# Finding a match in density among crystals of space group Pm that contain oxygen

I wanted one of 11 crystals of space group Pm that contain oxygen with a density of 5.107 g/cm³, within 0.100 g/cm³. The candidates were calculated one by one with MACE-MPA-0 in MACE.

For each candidate, the mean atomic mass is already available:

<table>
<tr><th>candidate</th><th>mean atomic mass (u)</th></tr>
<tr><td>HfTi2TaO8</td><td>49</td></tr>
<tr><td>Sc2AlGaCd2O8</td><td>39</td></tr>
<tr><td>TiTaNbVO8</td><td>42</td></tr>
<tr><td>Ba2SrTi3O9</td><td>43</td></tr>
<tr><td>Cs2AsPH4O8</td><td>31</td></tr>
<tr><td>Zr2SiGeO8</td><td>34</td></tr>
<tr><td>Mg3CoO4</td><td>24</td></tr>
<tr><td>BaCaTi2O6</td><td>37</td></tr>
<tr><td>HfSiSn2O8</td><td>48</td></tr>
<tr><td>NaLiLa2Sn4O12</td><td>49</td></tr>
<tr><td>Zr2SnPb3O9</td><td>71</td></tr>
</table>

Looking at earlier results for crystals of space group Pm that contain oxygen, those with a higher mean atomic mass tend to have a higher density. I used that to pick candidates.

I started with NaLiLa2Sn4O12, which gives 6.159 g/cm³.

Since the result is above the target, I picked a crystal with a lower mean atomic mass, Sc2AlGaCd2O8 with 39 u, and got 5.143 g/cm³.

This crystal fits 5.107 g/cm³, which means the search is over after two runs.